# On the biaxial strain in the (001) plane at which In2Ge2O7 (C2/m) attains a set volume per atom

For In2Ge2O7 (C2/m), the biaxial strain in the (001) plane is varied until the volume per atom equals 13.25 Å³ within 0.01 Å³. All runs use PBEsol in GPAW. The available settings are limited to 0, +0.5, +1 and +1.5 %.

The first run is made at 0 %. Result: 13.08 Å³. So far the result is too low. It is known that stretching a crystal usually gives it more volume. The next setting was therefore +0.5 %, which gave 13.13 Å³. A straight line through the last two runs reaches the target at about +1.70 %. The nearest available setting, +1.5 %, gives 13.25 Å³. The target is reached within the tolerance, and the search is stopped.